**Minimum direct gap across crystals that contain lead**

There are 12 crystals that contain lead to choose from. We want one whose minimum direct gap is 1.76 eV, to within 0.09 eV. The minimum direct gap is calculated for each candidate in turn, with VASP 6.6.1 at the revTPSS level. The geometries come from an earlier relaxation with PBEsol. Each candidate comes with a known mean atomic mass, shown here.

```
candidate                  mean atomic mass (u)
Pb5SeS4 (Immm)                            124.3
Nb2Sn2Pb4O13 (Imm2)                        69.5
ZrHfPb2O6 (P4mm)                           78.0
CsPbIBr2 (Amm2)                           125.4
HfAl2PbO6 (I-42m)                          53.6
Sr2HfPbO6 (P4/mmm)                         65.7
Sr2TiPbO6 (Fm-3m)                          52.6
PbBr2 (rutile)                            122.3
CsPbI3 (cubic perovskite)                 144.2
ScTaPb2O6 (Pmm2)                           73.6
ZrHfPb2O6 (I4/m)                           78.0
Pb4Te3S (Pm)                              155.5
```

We pick candidates using earlier results for crystals that contain lead. In that group, a higher mean atomic mass mostly means a smaller minimum direct gap.

The first candidate is Nb2Sn2Pb4O13. Its minimum direct gap comes out as 1.95 eV.

The result is above the target. The next candidate should have a higher mean atomic mass. We take ZrHfPb2O6 (P4mm), whose mean atomic mass is 78.0 u, and get 2.47 eV.

With ZrHfPb2O6 (P4mm), the value moved away from the target. This shows that the mean atomic mass is only a rough guide. Since the value is too high, we look for a higher mean atomic mass. PbBr2 has 122.3 u. It gives 2.84 eV.

PbBr2 went the wrong way. The mean atomic mass alone does not decide the outcome. Since the value is too high, we look for a higher mean atomic mass. Pb4Te3S has 155.5 u. It gives 0.48 eV.

A straight line through the last two results puts the target at a mean atomic mass of about 137.5 u. Of the remaining candidates, CsPbI3 comes nearest (144.2 u). It gives 1.35 eV.

Since the value is too low, we look for a lower mean atomic mass. CsPbIBr2 has 125.4 u. It gives 1.71 eV.

This crystal matches the target within the tolerance. The search is done.